11 films that contain selenium. Looking for an ionisation energy of 4.6 eV (within 0.1 eV). One calculation per candidate, r2SCAN in VASP. Earlier calculations give the mean nearest-neighbour distance of each candidate. They are listed below.

| candidate | crystal structure | film | mean nearest-neighbour distance (Å) |
|---|---|---|---|
| CdCu2GeSe4(100) | I-42m | 11.5 Å | 2.375 |
| MgCdSeS(11-20) | P3m1 | 12.5 Å | 2.485 |
| Tl3AsSe2S(010) | Cm | 4.8 Å | 2.585 |
| CdPbSeS(10-10) | P6_3mc | 7.1 Å | 2.640 |
| SnPb2Se3(11-20) | P-3m1 | 8.6 Å | 2.808 |
| TlCuSe2(110) | I-42d | 4.1 Å | 2.400 |
| Mg3Se2S(11-20) | P3m1 | 4.1 Å | 2.418 |
| InAgSe2(110) | I-42d | 4.3 Å | 2.541 |
| Hg5TeSe4(100) | I-4m2 | 6.6 Å | 2.653 |
| SrSe(110) | rock salt | 6.6 Å | 3.086 |
| Ge2SnTe2Se(11-20) | P3m1 | 6.3 Å | 2.642 |

For films that contain selenium, a larger mean nearest-neighbour distance mostly goes with a lower ionisation energy. That is from earlier results. We use it to pick the next candidate.

Started with Ge2SnTe2Se(11-20). Got 5.1 eV. Too high. Next comes SnPb2Se3(11-20), whose mean nearest-neighbour distance is larger at 2.808 Å. Its result is 4.5 eV. That matches the target of 4.6 eV. This is the crystal we looked for.